Aim: the strain along [110] under uniaxial stress that brings the uniaxial stress of Cr3Ir (Pm-3n) to -4.968 GPa, within 0.500 GPa. Method: PBEsol in VASP. The set of settings I can compute is fixed to -1.6, -0.8, +0.8 and +1.6 %, and no other setting can be checked.

I begin with a run at +0.8 % and obtain 2.234 GPa.
The last run left the value too high. Given that more stretching needs more tensile stress, the next setting should be -1.6 %. With it I get -4.827 GPa.
That meets the target of -4.968 GPa within the tolerance, and the search ends after two runs.